# The volume per atom of crystals of space group I4/mmm and the search for a target value

Among 12 crystals of space group I4/mmm, the one with a volume per atom of 38.33 Å³, within 0.80 Å³, is sought. The volume per atom is calculated for one candidate at a time, with PBE in VASP 6.6.1.

For each candidate, the mean atomic mass is known in advance. The values are as follows.

| candidate | mean atomic mass (u) |
|---|---|
| Te | 128 |
| Mg3Be | 20 |
| Zr2H3 | 37 |
| SrTi2O4 | 35 |
| Si3Bi2TeSe2 | 98 |
| Sr3Os | 113 |
| Ta3P4 | 95 |
| Mg2Te3O | 75 |
| TiIn5 | 104 |
| Sc2Br | 57 |
| Sb4P | 104 |
| RuC4 | 30 |

Among crystals of space group I4/mmm, a higher mean atomic mass has mostly been found together with a larger volume per atom. The choice of candidates is guided by this. The first choice is Sr3Os, with a result of 30.72 Å³. The result is too low. A higher mean atomic mass is therefore sought. Te is chosen (128 u), and it gives 38.21 Å³. The crystal sought has therefore been found.